Selection from crystals that contain phosphorus by band gap

Calculations with PBE in SIESTA 5.4.2 were used to find, among 15 crystals that contain phosphorus, one whose band gap is 0.58 eV, within 0.07 eV. One candidate was calculated at a time. Earlier calculations have already provided the mean nearest-neighbour distance of every candidate. These values are listed here:

| candidate | mean nearest-neighbour distance (Å) |
|---|---|
| Ga3Sb2P (Imm2) | 2.507 |
| Al2GaIn2P5 (C2) | 2.433 |
| NaLiP2F12 (R-3m) | 1.711 |
| Al2PCl (Pmn2_1) | 2.280 |
| Al2PN (R3m) | 2.047 |
| GaIn3P4 (Amm2) | 2.501 |
| Al2SbAs2P (Imm2) | 2.489 |
| Ca3P4 (Fdd2) | 2.540 |
| Ta2Nb2AsP3 (Cm) | 2.551 |
| AsPO4 (Cmcm) | 1.659 |
| Rb2Zr2Au2PN3 (Fmm2) | 2.257 |
| Ca2InPO2 (I4/mmm) | 2.379 |
| GaIn4As4P (I4mm) | 2.752 |
| CdP2 (I4_122) | 2.377 |
| LaZnPO (P4/nmm) | 2.447 |

For crystals that contain phosphorus, a larger mean nearest-neighbour distance has been found in earlier results to go mostly with a smaller band gap. The choice was guided by this.

The first candidate taken was Ca2InPO2, and its band gap came out as 0.00 eV. Too low a result was obtained, and the next candidate, Al2PCl, was picked for its smaller mean nearest-neighbour distance of 2.280 Å. Its result is 0.57 eV. The target of 0.58 eV is met within the tolerance, so this crystal is the one that was sought.